Searching crystals of space group Cmmm that contain molybdenum for a chosen Debye temperature

We look for a crystal among 9 crystals of space group Cmmm that contain molybdenum whose Debye temperature is 406.51 K, within 5.00 K. The Debye temperature is calculated with EAM, using LAMMPS, for one candidate after the other.

For each candidate we already have the volume per atom from previous calculations:

| candidate | volume per atom (Å³) |
|---|---|
| TaMo | 16.637 |
| TaWMo4 | 16.011 |
| TiTaMo4 | 16.174 |
| ZrTaMo | 18.334 |
| TiMo7 | 15.829 |
| TaW4Mo3 | 16.029 |
| WMo | 15.845 |
| Ta5Mo | 17.555 |
| TiMo3 | 16.041 |

In earlier results for crystals of space group Cmmm that contain molybdenum, the volume per atom and the Debye temperature mostly move in opposite directions, so a larger volume per atom points to a lower Debye temperature. This guides the choice.

1. The search starts with Ta5Mo, which gives 278.19 K.
2. Too low. The next choice is TiMo7, with a smaller volume per atom of 15.829 Å³, and it yields 446.86 K.
3. Drawing a straight line through the previous two points, the target should be near a volume per atom of 16.242 Å³. The nearest remaining candidate is TiTaMo4, at 16.174 Å³, which gives 404.02 K.

The search ends here, as this crystal matches what we were looking for.